# Going through crystals of space group P3m1 that contain palladium to hit a chosen longitudinal speed of sound

We're looking among 9 crystals of space group P3m1 that contain palladium for one with a longitudinal speed of sound of 4.9 km/s, to within 0.1 km/s. We work through them one by one, using PET-OMat-S in UPET 0.3.1. We already have the mean atomic mass for every candidate, listed below.

```
candidate     mean atomic mass (u)
NiPd2WSi2                       85
NiPdGe                          79
Co10NiPd                        63
NiAuPdSn                       120
NiPd2IrSi2                      87
Ni5Pd3Si2Ge2                    68
In3NiPd                        102
FePdPt                         119
CuPd2Sn                         99
```

Here's a helpful pattern: among crystals of space group P3m1 that contain palladium, the mean atomic mass and the longitudinal speed of sound tend to move in opposite directions. A higher mean atomic mass mostly means a lower longitudinal speed of sound.

We begin with NiPdGe and get a longitudinal speed of sound of 3.8 km/s. Too low. Next is Co10NiPd, whose mean atomic mass is lower at 63 u, and it gives 5.5 km/s. From a straight line through the last two results, the target sits at about 69 u in mean atomic mass. Nearest of the remaining candidates is Ni5Pd3Si2Ge2 (68 u), which gives 4.5 km/s. So here's where we ended up after three runs. Going by the results and the rule we searched with, the crystal we want should have a mean atomic mass between 63 u and 68 u. None of the candidates we haven't tried falls in that window, though. The closest we got was Ni5Pd3Si2Ge2, at 4.5 km/s.